**A search over share of Mg replaced by Cd for a target formation energy of Mg3ZnO4 (Pmmm)**

The question here is which share of Mg replaced by Cd gives Mg3ZnO4 (Pmmm) a formation energy of -1.4398 eV/atom, within 0.0700 eV/atom. We calculate the formation energy with r2SCAN, using VASP. We can only run the calculations at 0, 33.3, 66.7 and 100 %.

At 66.7 %, our first run yields -1.6371 eV/atom.

The result falls short of the target. To find the direction, we need a second run, and at 0 % it gives -2.6720 eV/atom.

Since the last step moves the result away from the target, we turn around and run at 100 %. It yields -1.2868 eV/atom.

Settings 66.7 % and 100 % sit next to each other, and their results enclose -1.4398 eV/atom. Neither one is close enough, so the search ends without a match. The nearest result comes from 100 % (-1.2868 eV/atom). Interpolating linearly between them gives about 85 %.